The aim was to find the biaxial strain in the (100) plane at which ZrCu (Cmcm) has a volume per atom of 17.26 Å³, to within 0.03 Å³, using PET-OMat-S calculations in UPET. The available runs are restricted to -3, -1.5, 0, +1.5 and +3 %, and intermediate settings were not computed.

The search began at 0 %, where the value is 17.50 Å³.
It is known that stretching a crystal usually gives it more volume. As the value so far is too high, the search turned to -3 %, where the result was 17.28 Å³.
The target, 17.26 Å³, is thus reached within the tolerance after two runs, and the search ends.